The question considered here is the biaxial strain in the (001) plane at which CrCuF4 (Cmmm) attains a volume per atom of 12.609 Å³, with a tolerance of 0.030 Å³. Calculations with PBE, carried out in GPAW, are used to answer it. Calculations are available only at -2.4, -1.2, 0, +1.2 and +2.4 %.

The search begins at +1.2 %, where the result is 13.108 Å³. Stretching a crystal usually gives it more volume, as is known. As the value so far is too high, the search continues with -1.2 %, which produces 12.771 Å³. A straight line through the last two runs reaches the target at about -2.4 %. The nearest available setting lies at -2.4 %, where the result is 12.603 Å³. With this result inside the tolerance, the search is complete after three runs.